This section searches 12 scandium vacancies for one with a defect formation energy of 12.238 eV, within 0.300 eV, calculating one candidate at a time with MACE-MPA-0 in MACE 0.3.16.

Listed below is the outward shift of the neighbours for each candidate, as found in earlier calculations.

| candidate | crystal structure | defect | mean outward shift of neighbours (Å) |
|---|---|---|---|
| ScCuS2 | P3m1 | Sc vacancy, cell of 35 atoms | 0.07 |
| ScSn3 | P6_3/mmc | Sc vacancy, cell of 23 atoms | -0.02 |
| ScAl3N4 | Pmm2 | Sc vacancy, cell of 31 atoms | 0.22 |
| Sc5Al2N7 | C2/m | Sc vacancy (site 2 of 3), cell of 41 atoms | 0.12 |
| SrSc2ZrO6 | Pmc2_1 | Sc vacancy, cell of 39 atoms | 0.26 |
| Sc2O3 | Ia-3 | Sc vacancy (site 1 of 2), cell of 39 atoms | 0.21 |
| Sc2SnPbO6 | R3 | Sc vacancy (site 1 of 2), cell of 29 atoms | 0.24 |
| ScAl2InN4 | P3m1 | Sc vacancy, cell of 31 atoms | 0.10 |
| ScTaB4 | Pmmm | Sc vacancy, −1.5% biaxial strain in the (001) plane, cell of 23 atoms | -0.01 |
| ScAlIn2N4 | C2/m | Sc vacancy, cell of 31 atoms | 0.17 |
| Sc2GaInO6 | R3 | Sc vacancy (site 2 of 2), cell of 39 atoms | 0.21 |
| Y2Sc3N5 | C2/m | Sc vacancy (site 1 of 2), cell of 29 atoms | 0.21 |

In earlier results for scandium vacancies, those with a larger outward shift of the neighbours were mostly the ones with a higher defect formation energy. This is used to pick the next candidate.

A first calculation, for the Sc vacancy in ScAl2InN4, yields a defect formation energy of 8.532 eV. Since the result is too low, the next candidate has a larger outward shift of the neighbours. The Sc vacancy in Sc2O3, with 0.21 Å, gives 12.109 eV. The target of 12.238 eV is met within the tolerance by this crystal, and no further candidates are needed.